At which pressure does the electronic permittivity of BiClO (P4/nmm) reach 6.42, within 0.01? Calculations with PBE+D3(BJ) in Quantum ESPRESSO 7.5 answer this. The data set covers 0, 2, 4 and 6 GPa and no other settings.

We start at 0 GPa. This gives 6.15. At the end setting of the first run, the value was too low. So the search can only move one way. 4 GPa comes next, with a result of 6.37.

The last step went the right way but not far enough. The next run is at 6 GPa, further on. It gives 6.42. The target is met within the tolerance. The search ends after three runs.